# Tuning the mean nearest-neighbour distance of BaNi3O4 (Cmmm) by biaxial strain in the (001) plane

Question: at which biaxial strain in the (001) plane does the mean nearest-neighbour distance of BaNi3O4 (Cmmm) come to 1.966 Å, within 0.003 Å? I answer it with CHGNet 0.3.0 calculations in the chgnet package. My choice is limited to -4.5, -3, -1.5 and 0 %.

I start at 0 %. It gives 2.010 Å. So far the result is too high. I know that stretching a crystal usually moves its atoms apart. That points to -3 %, and there I got 1.972 Å. Still short of the target. I move further, to -4.5 %: 1.957 Å. There is no setting to report. The target sits between the results for the adjacent settings -4.5 % and -3 %, and neither is close enough. Of the two, -3 % is closer (1.972 Å). On a straight line between them, 1.966 Å corresponds to about -3.6 %.